# Finding the biaxial strain in the (0001) plane at which NaLiTaNbO6 (R3) reaches a wanted minimum direct gap

Using Quantum ESPRESSO 7.5 with PBEsol, we search for the biaxial strain in the (0001) plane at which the minimum direct gap of NaLiTaNbO6 (R3) equals 3.11 eV, allowing 0.01 eV. Runs can be performed at -0.75, 0, +0.75 and +1.5 %, but not at any intermediate setting.

The first calculation, at 0 %, yields 3.17 eV. The value is above the target. A second run at −0.75 % is needed to find the direction, and gives 3.20 eV.

Fitting a straight line to the last two runs gives about +1.50 %. Running at +1.5 %, the nearest setting, yields 3.11 eV. This matches the target of 3.11 eV within the tolerance, so the search ends.

All the runs described above appear in the following table, in the order in which they were made.

| strain (%) | minimum direct gap (eV) |
|---|---|
| 0 | 3.17 |
| −0.75 | 3.20 |
| 1.5 | 3.11 |